Objective: a minimum direct gap of 5.662 eV ± 0.030 eV for Al2O3 (Pna2_1), reached by adjusting the biaxial strain in the (001) plane. Method: r2SCAN+D3(BJ)-ATM, run in the unnamed plane-wave code. Only -2, -1, 0, +1 and +2 % are available as settings for the runs.

Run 1 at 0 %: 6.052 eV. Above target. A run at −1 % is added to determine the direction and returns 6.173 eV. Since the last step increased the deviation, the search switches to +1 %, which yields 5.888 eV. A straight line through the two latest points meets the target near +2.6 %, so +2 % is chosen. Result: 5.668 eV. The search ends here, since the result is close enough to the target. Total: four runs.